Calculations with LDA in CP2K 2026.2 are used to find at which thickness of a hydrogen-capped film with (110) faces the band gap of SiC (zinc blende) equals 1.68 eV, within 0.05 eV. Structural relaxation was done beforehand with PBE, a different method from that of the calculations themselves. Calculations are available only at 4.6, 7.7, 10.8 and 13.9 Å.

The search begins at 10.8 Å, which gives 1.82 eV.
This is above the target. One run does not show which way to go, so a second run is made at 13.9 Å. It gives 1.69 eV.
That is within the tolerance: 13.9 Å gives 1.69 eV. In all, two runs were needed.